**Finding the biaxial strain in the (001) plane that gives FeCl2 (rutile) a target volume per atom**

At which biaxial strain in the (001) plane does the volume per atom of FeCl2 (rutile) come to 20.834 Å³, within 0.020 Å³? We answer this with calculations using PET-OMat-S in UPET. We restrict the calculations to the settings -2.4, -1.6, -0.8 and 0 %, since the setup admits no others.

We start at 0 % and obtain 21.137 Å³. The current value is too high. Since stretching a crystal usually gives it more volume, the search moves to −1.6 %, which gives 20.829 Å³.

The value falls within the tolerance. We stop the search. Exactly 20.834 Å³ would follow at about −1.574 %, by interpolation between the runs.